TiB2 (P6/mmm): reaching a target maximum zone-centre phonon frequency without LO shift by varying the biaxial strain in the (11-20) plane

For TiB2 (P6/mmm), we look for the biaxial strain in the (11-20) plane that brings the maximum zone-centre phonon frequency without LO shift to 925.7 cm⁻¹, allowing a tolerance of 4.0 cm⁻¹. Each run is a PBEsol calculation in VASP 6.6.1. Calculations can be run only at the settings -3, -2, -1 and 0 %.

At 0 %, the first calculation yields 902.3 cm⁻¹.
Since the first run sat at an extreme setting and gave too low a value, only one direction is left to search. The next run used -2 %. It gave 953.3 cm⁻¹.
If we draw a straight line through the last two results, it meets the target near -0.9 %. We therefore run at -1 %, the closest available setting, and obtain 927.4 cm⁻¹.
This value is close enough to the target, so the search is finished.